Hunting through crystals of three elements for a target maximum zone-centre phonon frequency without LO shift

Among 12 crystals of three elements, I looked for a maximum zone-centre phonon frequency without LO shift of 291 cm⁻¹ to within 20 cm⁻¹, calculating one candidate at a time with PBE+D3(BJ) in VASP 6.6.1. The table below lists the bulk modulus for every candidate, taken from earlier calculations.

| candidate | structure | bulk modulus (GPa) |
|---|---|---|
| HgPBr | Cm | 28.35 |
| Al2SeS | P6_3mc | 32.71 |
| Re2Se3S | P-3m1 | 43.65 |
| GaIn3Se4 | P3m1 | 27.41 |
| AgAsBr4 | C2/m | 16.82 |
| HfPtS4 | P2/m | 41.69 |
| ScGaO3 | P3m1 | 90.97 |
| ReTeS | P-3m1 | 55.44 |
| ZnGeN2 | R3m | 154.83 |
| Ga4Se3S | Pm | 31.92 |
| CdHgI4 | P-4m2 | 13.74 |
| Ga2SeS | P-3m1 | 33.04 |

To pick the next candidate, I leaned on a pattern seen in earlier results for crystals of three elements: where the bulk modulus is higher, the maximum zone-centre phonon frequency without LO shift is mostly higher as well.

The first candidate is HfPtS4, and its maximum zone-centre phonon frequency without LO shift comes out as 347 cm⁻¹. The value is too high, so the next candidate has a lower bulk modulus: HgPBr, at 28.35 GPa, giving 332 cm⁻¹. That is too high, so next comes a crystal with a lower bulk modulus: AgAsBr4, with 16.82 GPa. It gives 215 cm⁻¹. Drawing a straight line through the last two results, I expect the target near a bulk modulus of 24.31 GPa. The closest candidate left is GaIn3Se4, at 27.41 GPa, which gives 258 cm⁻¹. So the trail goes cold. The rule behind my search, read together with the values already in hand, points to a bulk modulus somewhere from 27.41 GPa to 28.35 GPa. None of the untried crystals has one there. Of everything I computed, GaIn3Se4 came nearest, with 258 cm⁻¹.